## A search of crystals that contain aluminium for a target formation energy

Our question is which of 11 crystals that contain aluminium has a formation energy equal to -0.476 eV/atom, within a tolerance of 0.060 eV/atom. We answer it by calculating one candidate at a time, with PBEsol in VASP.

We start from earlier calculations, which provide the mean nearest-neighbour distance of each candidate. The following table summarizes them.

```
candidate,mean nearest-neighbour distance (Å)
Al2CuPd (P-3m1),2.51
Al6Sb3AsP2 (Pmm2),2.48
Al3FePt4 (P3m1),2.56
ZnAl2SnO6 (P-6m2),1.95
Al4Ga4SbN7 (Pm),1.95
Y2ScAlN4 (R3m),2.27
Al2CuAgTe4 (I-4),2.60
Cr2AlCuSe6 (R3),2.48
Sc3AlIn3N7 (Cm),2.19
Ti2AlPt2As (Pmn2_1),2.52
ScAlGa2O6 (P1),1.86
```

For crystals that contain aluminium, earlier results suggest a simple rule: where the mean nearest-neighbour distance is larger, the formation energy is mostly higher as well. We let this rule guide the search. To begin with, we calculate Ti2AlPt2As and find a formation energy of -0.826 eV/atom. Because this is too low, the next run is for Al2CuAgTe4, a crystal with a larger mean nearest-neighbour distance (2.60 Å). It yields -0.290 eV/atom. A linear estimate from the last two results suggests a mean nearest-neighbour distance of roughly 2.57 Å. Among those left, Al3FePt4 is the nearest, at 2.56 Å. Its result is -0.535 eV/atom. With this result we have found the crystal we were looking for, and no further candidates need to be examined.